# The density of crystals of four elements and a search for a target value

The task is to find, among 11 crystals of four elements, a crystal with a density of 5.8 g/cm³. The tolerance is 0.1 g/cm³. The calculations use PBE+D4 in CP2K 2026.2, one candidate at a time. The mean atomic mass of all candidates is already available. It is listed below.

```
candidate           mean atomic mass (u)
ZnCdTeSe (Pmm2)                    96.09
KNa2SbS4 (I-42m)                   41.88
Bi2Sb2Te3Se3 (R3m)                128.12
AlBSbAs (P3m1)                     58.62
GaSbTeSe2 (R3m)                    95.41
AlGa2In3P6 (P31m)                  58.06
NaLiAg8Cl10 (P-1)                  62.37
Rb3K3Ag2O2 (Pmmm)                  62.14
Cu2BiSbS4 (P2_1/m)                 73.26
GaInSbN (P3m1)                     80.08
Al4As2PN (I-4)                     37.84
```

Among crystals of four elements, a higher mean atomic mass mostly goes with a higher density. Earlier results show this. We use it to choose the next candidate.

First, Bi2Sb2Te3Se3 is calculated. Its density is 7.1 g/cm³.

Since the result is too high, the next candidate has a lower mean atomic mass. It is GaSbTeSe2, whose mean atomic mass is 95.41 u. The calculation gives 6.3 g/cm³.

A linear estimate suggests a mean atomic mass of about 74.97 u. No remaining candidate is closer to this than Cu2BiSbS4, at 73.26 u. The calculation gives 5.8 g/cm³.

This crystal meets the target within the tolerance. No further candidates are needed.